The task is to find, among 13 crystals of space group P-6m2 that contain germanium, one with a density of 5.980 g/cm³ within 0.200 g/cm³. Candidates are calculated one by one with LDA in VASP.

Known values of the mean atomic mass for all candidates:

| candidate | mean atomic mass (u) |
|---|---|
| Ru3Ge2 | 89.7 |
| Ta4AlGeC2 | 105.9 |
| In2CuGeO6 | 46.2 |
| CaGeH4 | 19.5 |
| TiCo6Si2Ge4 | 57.6 |
| Ti4AlGeC2 | 39.4 |
| La3ScGe3 | 97.1 |
| ZrCo6Si2Ge4 | 60.9 |
| ZrTiGe2 | 71.1 |
| ZnIn2GeO6 | 46.4 |
| SiGe | 50.4 |
| HfCo6Si2Ge4 | 67.6 |
| MgIn2GeO6 | 42.3 |

Earlier results for crystals of space group P-6m2 that contain germanium show that those with a higher mean atomic mass mostly have a higher density. This guides the choice among the candidates.

The first candidate is TiCo6Si2Ge4, with a density of 8.076 g/cm³.

Too high, so the search moves to a lower mean atomic mass. The choice is Ti4AlGeC2, with 39.4 u, which gives 5.021 g/cm³.

The last two results, joined by a straight line, call for a mean atomic mass near 45.1 u. Among those left, In2CuGeO6 (46.2 u) is closest. It gives 6.739 g/cm³.

A straight line through the two latest results gives about 43.2 u for the mean atomic mass. The nearest candidate left, MgIn2GeO6 at 42.3 u, gives 6.095 g/cm³.

The result lies within the tolerance, so this crystal is the one sought. The search took four runs.